Adjusting strain along [11-20] under uniaxial stress to set the uniaxial stress of Si7C (P3m1)

The aim is to find the strain along [11-20] under uniaxial stress at which the uniaxial stress of Si7C (P3m1) equals −0.919 GPa to within 0.200 GPa. Calculations were performed with Tersoff in LAMMPS 22 Jul 2025. Calculations are available only at -1.6, -0.8, +0.8 and +1.6 %.

The initial calculation at +1.6 % yields 2.043 GPa. Because more stretching needs more tensile stress and the present value is too high, setting −0.8 % was taken next. It gave −0.995 GPa. With this result inside the tolerance, the search is complete. It required two runs. Interpolation between the runs places exactly −0.919 GPa at about −0.740 %.